## Matching a target maximum zone-centre phonon frequency without LO shift within a set of crystals of three elements

We search 12 crystals of three elements for one with a maximum zone-centre phonon frequency without LO shift of 877.5 cm⁻¹ to within 30.0 cm⁻¹, running PBEsol calculations in the unnamed code one candidate at a time.

The table below lists the mean nearest-neighbour distance for every candidate, taken from earlier calculations.

| candidate | mean nearest-neighbour distance (Å) |
|---|---|
| Al3NiAg2 (P4/mmm) | 2.62 |
| Zn2NiCu (Pmmm) | 2.52 |
| Ti2AlRu (P3m1) | 2.62 |
| Ti2CuMo (P4/mmm) | 2.67 |
| AgPd2Sn (Heusler) | 2.77 |
| LiAsSe2 (R-3m) | 2.70 |
| ZrVMo2 (P2/m) | 2.66 |
| LiCr3O8 (Pnnm) | 1.69 |
| V2MoO8 (Cmm2) | 1.72 |
| YCuTe2 (I-42d) | 2.67 |
| LiGa2Ge (Heusler) | 2.83 |
| ThTc2Si2 (I4/mmm) | 2.58 |

In earlier results for crystals of three elements, mean nearest-neighbour distance and maximum zone-centre phonon frequency without LO shift mostly move in opposite directions: a larger mean nearest-neighbour distance tends to mean a lower maximum zone-centre phonon frequency without LO shift.

We start with Zn2NiCu, whose maximum zone-centre phonon frequency without LO shift comes out as 247.6 cm⁻¹. With the result below the target, the next choice is LiCr3O8, which has a smaller mean nearest-neighbour distance of 1.69 Å. Its result is 1049.8 cm⁻¹. That is too high, so the next candidate should have a larger mean nearest-neighbour distance: V2MoO8, with 1.72 Å. It gives 969.9 cm⁻¹. After three runs, the search ends without a match. Judging by the results so far and the rule that guided the search, the crystal we want should have a mean nearest-neighbour distance between 1.72 Å and 2.52 Å, but none of the untried candidates falls in that range. The closest result came from V2MoO8, at 969.9 cm⁻¹.